We have 8 crystals of three elements and want one with a minimum direct gap of 5.2 eV, give or take 0.1 eV. Each candidate gets its own RPBE calculation in SIESTA 5.4.2. The atomic positions and cell shapes are relaxed beforehand with LDA. For each candidate, the table lists the mean atomic mass, which is known beforehand.

```
candidate  structure  mean atomic mass (u)
Si2CO6          C222                 18.24
Ge3SnO8         C2/m                 38.72
Li2LuCl5        I4/m                 45.76
NaNbO3        P4/mbm                 32.78
Si5GeN8           Pm                 23.22
AlIn3O6           R3                 46.74
HfSi5N8          I-4                 30.78
TiSi2O6         C222                 22.23
```

In earlier results for crystals of three elements, candidates whose mean atomic mass is higher mostly have a minimum direct gap that is smaller. This guides which one the search tries.

1. The search starts with NaNbO3. Its minimum direct gap is 2.1 eV.
2. Since the value lies below the target, we choose Si2CO6 for its lower mean atomic mass, 18.24 u. Its result is 6.4 eV.
3. On a straight line, the target sits at a mean atomic mass around 22.30 u. We pick TiSi2O6, whose mean atomic mass of 22.23 u comes closest, and obtain 4.4 eV.

Here the trail runs out. To reach 5.2 eV, the crystal should have a mean atomic mass between 18.24 u and 22.23 u, judging by the results so far and the rule that steers the search. None of the remaining candidates lies in that range. The nearest result comes from TiSi2O6, which reaches 4.4 eV.